## Effect of biaxial strain in the (010) plane on the mean nearest-neighbour distance of Ti3WO8 (C222), with a target value in view

Using PBEsol in VASP 6.6.1, I look for the biaxial strain in the (010) plane at which Ti3WO8 (C222) reaches a mean nearest-neighbour distance of 1.940 Å, within 0.002 Å. I can run calculations only at the following settings: -3, -1.5, 0, +1.5 and +3 %.

Run one, at +3 %: 1.950 Å. So far the result is too high. Because stretching a crystal usually moves its atoms apart, the next run used +1.5 %. It gives 1.945 Å.

The linear estimate from the last two runs is about 0.0 %. I run the closest setting, 0 %, and get 1.939 Å. This meets the target within the tolerance, which ends the search after three runs.